**Tuning the strain normal to the plane of TaNbP2 (C2): a search over biaxial strain in the (010) plane**

To find the biaxial strain in the (010) plane giving TaNbP2 (C2) a strain normal to the plane of 0.94 % (tolerance 0.09 %), a series of PBE calculations was carried out in GPAW. Calculations are available only at -1, -0.5, +0.5 and +1 %.

The search begins at +0.5 %, which gives -0.45 %.

At this stage the result is too low. It is known that a crystal that is stretched in a plane usually gets thinner across it, so the search moved to -1 %, which gave 0.94 %. That is close enough to the target of 0.94 %, and the search stops after two runs.